The density of states near the Fermi level of HfWN2 (P-6m2) is to be brought to 0.55 states/eV per atom, within 0.01 states/eV per atom, by choice of the thickness of a film with (11-20) faces. Runs at several settings are calculated with PBEsol in GPAW 26.7.0. The runs are restricted to 4.4, 5.8, 7.3 and 8.8 Å.

A first run at 5.8 Å gives 0.67 states/eV per atom. The value is too high. Since the direction is not yet known, 7.3 Å is tried next, and 0.55 states/eV per atom is obtained. Since the tolerance is satisfied, the search stops at this point, after two runs.